### Screening crystals of space group P-3m1 for a target effective hole mass

The question here is which of 12 crystals of space group P-3m1 has an effective hole mass of 1.15 mₑ, within 0.06 mₑ. The effective hole mass is calculated one candidate at a time with PBE+D3(BJ) in CP2K 2026.2. The following table lists the minimum direct gap of each candidate, taken from earlier calculations.

```
candidate  minimum direct gap (eV)
BaAg2S2                      0.845
Cs5RbF6                      5.664
RbAgBr2                      2.170
Sb2O3                        0.709
CaH2O2                       4.247
Mg3As2                       0.884
Bi2O3                        1.466
Cs5RbBr6                     4.428
Ca2Sb2Te5                    0.415
Ca6SeSO4                     1.914
As2O3                        1.675
BaLi2S2                      3.058
```

Among crystals of space group P-3m1, a larger minimum direct gap has mostly gone together with a larger effective hole mass in earlier results. The search uses this as a guide.

A first calculation, for Ca2Sb2Te5, yields 0.19 mₑ.

That is below the target, so we choose RbAgBr2, whose minimum direct gap of 2.170 eV is larger. It gives 1.15 mₑ.

It matches the target of 1.15 mₑ within the tolerance, and the search stops after two runs.